# Search over strain along [11-20] under uniaxial stress for a wanted minimum direct gap of MoSeS (P-6m2)

It was to be found at which strain along [11-20] under uniaxial stress the minimum direct gap of MoSeS (P-6m2) comes to 0.70 eV, within 0.01 eV. For this, calculations were run with rev-vdW-DF2 in VASP. Runs can only be carried out at the following settings: 0, +1, +2 and +3 %.

At 0 %, the first run gave 0.83 eV.

Since the first run already used an extreme setting and its value came out too high, the search could only continue in one direction. The next run was made at +2 %, which gave 0.75 eV.

A straight line through the last two results gives about +3.3 % for the target. The nearest available setting is +3 %, which gave 0.70 eV.

This agrees with the target of 0.70 eV within the tolerance. In total, three runs were made.